At what biaxial strain in the (110) plane does ZrW2 (cubic Laves) have a volume per atom of 18.034 Å³, within 0.020 Å³? PBEsol runs in the unnamed code are used to find out. At -1, -0.5, 0, +0.5 and +1 % a run is possible, and at no other setting.

Starting at 0 % yields 18.136 Å³. So far the result is too high, and stretching a crystal usually gives it more volume. That points to -0.5 %, which gives 18.041 Å³. Here the search ends, since the result is within the tolerance.